Which of 9 crystals that contain nitrogen attains a band gap of 1.68 eV, within a tolerance of 0.20 eV? Candidates are calculated in turn, at the G0W0@PBEsol level in VASP 6.6.1. The calculations start from structures that had been relaxed with PBEsol. Each candidate's mean atomic mass is known from the outset and appears in the table that follows.

| candidate | mean atomic mass (u) |
|---|---|
| AlGaB2N4 (Cm) | 22 |
| KLiSnN2 (P-4m2) | 39 |
| LaTaN2O (Fmmm) | 73 |
| ZrRuN2 (R-3m) | 55 |
| AlBN2 (P-4m2) | 16 |
| NaN3 (R-3m) | 16 |
| GaB2PN2 (P3m1) | 25 |
| ScGaN2 (P-3m1) | 36 |
| YScAl2N4 (C2/m) | 30 |

The choice is guided by earlier results for crystals that contain nitrogen, in which the band gap is mostly smaller where the mean atomic mass is higher.

For AlGaB2N4, the first crystal calculated, the band gap is 5.45 eV. Being too high, the result points towards a higher mean atomic mass. The choice falls on ZrRuN2 (55 u), which gives 0.91 eV. The value lies below the target, and KLiSnN2, whose mean atomic mass of 39 u is lower, is tried next. The result is 1.29 eV. Joining the last two results by a straight line suggests a mean atomic mass near 23 u. Among those left, GaB2PN2 (25 u) is the nearest and gives 1.68 eV. The target of 1.68 eV is matched to within the tolerance, and the search among the crystals stops here.